Selecting from films with (100) faces that contain germanium by work function

The aim is to find, among 16 films with (100) faces that contain germanium, a crystal whose work function is 4.10 eV to within 0.04 eV. The work function was computed with PBEsol in Quantum ESPRESSO 7.5, one candidate at a time.

The table below gives the mean nearest-neighbour distance for each candidate, as obtained in earlier calculations.

```
candidate        crystal structure                   film  mean nearest-neighbour distance (Å)
NiRuGe2(100)                Pmn2_1                  4.7 Å                                2.368
HfTiSi2Ge2(100)                 C2                  4.3 Å                                2.536
ZrPtGe2(100)                Pmn2_1                  8.2 Å                                2.591
CoPdGe2(100)                Pmn2_1                  6.8 Å                                2.329
TiNbSi3Ge(100)                  C2                  4.2 Å                                2.559
WMoSi2Ge2(100)                C2/m                 16.0 Å                                2.601
Mn2RuGe(100)                  Ama2                  4.1 Å                                2.473
NiPtSiGe(100)               Pmn2_1                  3.5 Å                                2.362
MgMnGe(100)                 P4/nmm                  3.8 Å                                2.502
Hf2Si3Ge(100)                   C2                  8.8 Å                                2.603
SrPd2Ge2(100)               I4/mmm                  6.5 Å                                2.606
VNi4Si2Ge(100)                   –  9 Å, V at the surface                                2.318
MnAlGe(100)                 P4/nmm                  3.8 Å                                2.498
Hf3Ge2(100)                 P4/mbm                  7.1 Å                                2.682
SrFePdGe2(100)               I-4m2                  4.2 Å                                2.536
Pd2SiGe(100)                Pmn2_1                  6.9 Å                                2.406
```

For films with (100) faces that contain germanium, earlier results indicate that the work function is mostly smaller where the mean nearest-neighbour distance is larger. The choice of candidates follows this trend. A first calculation for SrFePdGe2(100) gives 3.75 eV. This is too low, so the next candidate should have a smaller mean nearest-neighbour distance. We chose Pd2SiGe(100), with a mean nearest-neighbour distance of 2.406 Å, which gives 4.64 eV. From the last two results, a straight line suggests a mean nearest-neighbour distance of about 2.485 Å. The nearest candidate still available is Mn2RuGe(100), with 2.473 Å, and its result is 4.70 eV. For Mn2RuGe(100), the value moved away from the target instead of toward it. Clearly the mean nearest-neighbour distance is not the only factor, but the search goes on. Since the result is too high, we moved to a larger mean nearest-neighbour distance and calculated MgMnGe(100) (2.502 Å), obtaining 4.13 eV. This crystal satisfies the target of 4.10 eV, which ends the search.